The task is to pick, from 13 crystals that contain zinc, the one whose volume per atom is 17.170 Å³ within 0.600 Å³. We work through the candidates one by one, using r2SCAN in the unnamed code. The table below gives the mean atomic mass of each candidate, which we know beforehand.

```
candidate     structure  mean atomic mass (u)
Zn2Pb2Te3Se        Pmmm                 125.9
MgZnCdTe3          P3m1                  97.5
Zn6SeS5            C2/m                  52.6
Zn2Pb3Te4Se        C2/m                 134.2
SrZnSn2O6        P4/mmm                  48.6
Zn5Cd2Se7           R3m                  78.9
Zn2Cd2HgS5          R3m                  71.6
La2ZnSi            Amm2                  92.8
Mg2ZnCdSe4         P3m1                  67.8
Mg4ZnHgSe2S4         Cm                  54.1
MgZnS2           P4/mmm                  38.5
MgZn3Te2Se2        P3m1                  79.2
MgZnSe2          Pmc2_1                  61.9
```

Earlier results tell us something helpful about crystals that contain zinc: those with a higher mean atomic mass mostly have a larger volume per atom. We let this guide the search.

We start with La2ZnSi. The calculation gives 26.702 Å³. Too high. The next candidate should have a lower mean atomic mass, so we take SrZnSn2O6, at 48.6 u, and get 12.951 Å³. A linear estimate from the last two results suggests a mean atomic mass of about 62.2 u. Among the crystals still left, MgZnSe2 is nearest, at 61.9 u. Its result is 24.523 Å³. If the mean atomic mass and the result were linked by a straight line, the target would sit at about 53.4 u. We choose Mg4ZnHgSe2S4, whose mean atomic mass of 54.1 u is closest, and get 23.779 Å³. We are above the target, so we go to Zn6SeS5, whose mean atomic mass of 52.6 u is lower. This gives 16.649 Å³. We are now close enough to the target of 17.170 Å³, and this crystal is the one we wanted.